## Band gap across crystals that contain indium: locating a target value

Among 11 crystals that contain indium, we seek one whose band gap is 0.33 eV within 0.05 eV, calculating candidates one by one with LDA in CP2K 2026.2.

Earlier calculations give the mean nearest-neighbour distance of each candidate, listed in the table below.

| candidate | structure | mean nearest-neighbour distance (Å) |
|---|---|---|
| GaInS3 | R32 | 2.458 |
| AlGa2InSb3P | Pm | 2.520 |
| AlGaInN3 | Cm | 1.933 |
| Sc2GaInN4 | Cmmm | 2.172 |
| In2O3 | Pbcn | 2.134 |
| Sc2GaInS6 | Cm | 2.379 |
| InFeH2Se4 | Pm | 2.060 |
| AlGaIn2As2P2 | Pmm2 | 2.433 |
| Ga2InSb2As | Cm | 2.545 |
| In4SbAsP2 | Pm | 2.575 |
| In4SbAs3 | P-43m | 2.651 |

Among crystals that contain indium, a larger mean nearest-neighbour distance mostly goes with a smaller band gap, according to earlier results. The search uses this trend to pick the next candidate.

Calculation starts with Ga2InSb2As, whose band gap comes out at 0.00 eV.

This is too low, so a crystal with a smaller mean nearest-neighbour distance is next: Sc2GaInS6, with 2.379 Å. It gives 1.24 eV.

A straight line through the last two results puts the target at a mean nearest-neighbour distance of about 2.501 Å. Of the remaining candidates, AlGa2InSb3P comes nearest with 2.520 Å and gives 0.00 eV.

The last two results, taken along a straight line, suggest a mean nearest-neighbour distance of roughly 2.482 Å. Among the candidates left, GaInS3 with 2.458 Å is the closest match and gives 0.30 eV.

The search therefore ends here, with this crystal as the one sought.